To find the share of Pb replaced by Sn at which the density of LaPb3 (Cu3Au type) comes to 7.799 g/cm³ (within 0.200 g/cm³), I ran PBEsol calculations in VASP 6.6.1. As for the grid, it covers 0, 33.3, 66.7 and 100 % and nothing in between, since no other settings could be run.

A first run at 33.3 % yields 9.869 g/cm³. Since the value is too high and a single point gives no direction, I tried 0 % next, which gives 10.867 g/cm³. Wrong direction. Going to the other side, at 66.7 %, gives 8.827 g/cm³. That moved the right way but not far enough, so the next run is at 100 %, further on. It gives 7.733 g/cm³. That matches 7.799 g/cm³ within tolerance, so the search is done.